Searching crystals that contain tellurium for a target band gap

Which of 9 crystals that contain tellurium has a band gap of 2.837 eV, within 0.090 eV? We calculate the band gap for one candidate at a time, with PBE0 in VASP 6.6.1. These calculations start from structures that were already relaxed with PBEsol. Here are the candidates with their mean atomic mass, which is already known.

| candidate | mean atomic mass (u) |
|---|---|
| Mg2Zn2TeSe3 (R3m) | 68 |
| GePb4Te4Se (R3m) | 149 |
| Ru4Te5Se3 (R3) | 107 |
| Li2AlGaTe2Se2 (P1) | 65 |
| Li2AlGaTeSe3 (P1) | 59 |
| Zn5Te3Se2 (I-4m2) | 87 |
| Ca2TeSe (P4/mmm) | 72 |
| Li3BiTe3 (R3c) | 88 |
| Li4TeO5 (P-1) | 24 |

A rule of thumb guides the next pick. In earlier results for crystals that contain tellurium, those with a higher mean atomic mass mostly have a smaller band gap.

We start with Li4TeO5. The result is 5.306 eV. Too high. Li3BiTe3 has a higher mean atomic mass, namely 88 u, so it comes next. It gives 2.840 eV. The result is within the tolerance of the target value. This crystal is the answer.